## Strain along [0001] under uniaxial stress required for a target mean nearest-neighbour distance in Ti2Ta2NbC5 (R3m)

The question was at which strain along [0001] under uniaxial stress the mean nearest-neighbour distance of Ti2Ta2NbC5 (R3m) reached 2.2002 Å, within 0.0004 Å. It was answered with r2SCAN calculations in VASP. Runs were available for -2.25, -1.5, -0.75 and 0 %, and only for these.

The first run, at 0 %, gave 2.2033 Å.

It is known that stretching a crystal usually moves its atoms apart. With the value too high, -1.5 % was chosen next and gave 2.1975 Å.

The straight line through the last two points crossed the target at about -0.80 %. At -0.75 %, the nearest setting, the result was 2.2003 Å.

With this the target of 2.2002 Å was met within the tolerance, and the search stopped.